# Finding the pressure at which Ta2O5 (C2/c) reaches a chosen effective electron mass

Here I looked for the pressure that gives Ta2O5 (C2/c) an effective electron mass of 1.576 mₑ, allowing a deviation of 0.020 mₑ. All runs used r2SCAN in VASP 6.6.1. Since the calculations can only be done at 0, 2, 4 and 6 GPa, the question really comes down to which of these settings gets closest.

I started at 0 GPa, which gives 1.983 mₑ.

Starting at an extreme setting has a useful consequence here: the value was too high, so every remaining candidate lies on the same side. The next run used 2 GPa and returned 1.772 mₑ.

A straight line through the last two runs reaches the target at about 3.9 GPa. The nearest setting available is 4 GPa, which gives 1.644 mₑ.

If the value changed linearly, the target would be reached near 5.1 GPa. So the next run is at 6 GPa, the nearest setting available, giving 1.529 mₑ.

Neither 4 GPa nor 6 GPa gives a value within the tolerance, although the target of 1.576 mₑ lies between their results and they are adjacent settings. The closest is 6 GPa, with 1.529 mₑ. A linear estimate places the target at about 5.2 GPa.

The table below collects all of these runs, in the sequence in which they were carried out.

| pressure (GPa) | electron mass (mₑ) |
|---|---|
| 0 | 1.983 |
| 2 | 1.772 |
| 4 | 1.644 |
| 6 | 1.529 |